Finding a crystal with a given ionisation energy among films with (110) faces

Task: among 14 films with (110) faces, find one with an ionisation energy of 4.680 eV, within 0.100 eV. Each candidate is calculated in turn with PBEsol in GPAW 26.7.0. The structures come from an earlier relaxation with r2SCAN.

The table below gives the band gap for each candidate. The values come from earlier calculations.

```
candidate      crystal structure    film  band gap (eV)
GaAs(110)            zinc blende  10.2 Å          0.785
AlN(110)             zinc blende   9.3 Å          2.655
Na2Se(110)          antifluorite   9.7 Å          2.051
SnSiO4(110)               C222_1  10.2 Å          2.531
TiRuTe(110)         half-Heusler  10.7 Å          0.285
LiSi2N3(110)              Cmc2_1  13.8 Å          3.655
BeSiAs2(110)               I-42d  15.1 Å          0.429
Ba2YNbO6(110)              Fm-3m  12.0 Å          2.555
LiInO2(110)             I4_1/amd   9.2 Å          1.581
Li3ICl2(110)              I4/mmm   8.2 Å          4.996
LiCl(110)              rock salt   3.6 Å          5.678
SrMgSe2(110)              P4/mmm   5.9 Å          1.403
Rb2SiF6(110)               Fm-3m  12.2 Å          6.660
ZnTe(110)            zinc blende   8.7 Å          1.861
```

The rule for films with (110) faces is simple. A larger band gap mostly comes with a higher ionisation energy. So band gap guides the search.

1. We begin with Li3ICl2(110) and get 6.380 eV.
2. The result is above the target. We pick a crystal with a smaller band gap. This is Na2Se(110), at 2.051 eV. It gives 4.615 eV.

This is the crystal we were looking for.